Among 13 indium-doped crystals that contain nitrogen, one with a maximum gap near the Fermi level of 1.768 eV, within 0.100 eV, is sought. Calculations with r2SCAN in VASP are run one candidate at a time. For each candidate, earlier calculations provide the distance to the site's neighbours. These values are given in the table.

```
candidate	crystal structure	defect	mean distance to neighbours (Å)
GaAl3N4	Pmc2_1	In-doped, cell of 32 atoms	2.10
NaSnN	P6_3mc	In-doped, cell of 24 atoms	2.19
Mg2PN3	Cmc2_1	In-doped, cell of 48 atoms	2.32
ZnGeN2	R-3m	In-doped, cell of 28 atoms	2.26
Si5GeN8	Pm	In-doped, cell of 28 atoms	2.02
Zn3Si2GeN6	P31m	In-doped, cell of 36 atoms	2.14
SiGe5N8	I-4	In-doped, cell of 28 atoms	2.09
Sc5AlN6	C2/m	In-doped, cell of 24 atoms	2.28
Si3Ge2SnN8	Pm	In-doped, cell of 28 atoms	2.05
CuBC4N4	P-43m	In-doped, cell of 40 atoms	2.07
Si2Ge3SnN8	Pm	In-doped, cell of 28 atoms	2.03
GeSnN2	Ima2	In-doped, cell of 32 atoms	2.31
Si3Ge3N8	R3	In-doped, cell of 28 atoms	2.06
```

Among indium-doped crystals that contain nitrogen, a larger distance to the site's neighbours mostly goes with a smaller maximum gap near the Fermi level. This follows from earlier results and guides the search.

The first candidate is In-doped ZnGeN2. Its maximum gap near the Fermi level comes out at 1.031 eV. Since the value is too low, we move to a smaller distance to the site's neighbours. The candidate is In-doped NaSnN (2.19 Å), which gives 0.669 eV. The result for In-doped NaSnN moved away from the target, against the rule of thumb. So the distance to the site's neighbours is not all that counts. The search goes on. Since the value is too low, we move to a smaller distance to the site's neighbours. The candidate is In-doped SiGe5N8 (2.09 Å), which gives 1.751 eV. This crystal is the one we looked for. The search ends here.